Task: find the biaxial strain in the (0001) plane at which the density of SiGe (R-3m) reaches 3.782 g/cm³, within 0.006 g/cm³. Calculations use PBEsol in CP2K 2026.2. No settings other than -1, -0.5, 0, +0.5 and +1 % can be run.

Starting at 0 %, the result is 3.814 g/cm³.

The result so far is too high, and stretching a crystal usually lowers its density. On that basis the search continues with +0.5 %, which returns 3.784 g/cm³.

The search ends here, since the result is close enough to the target. Total: two runs.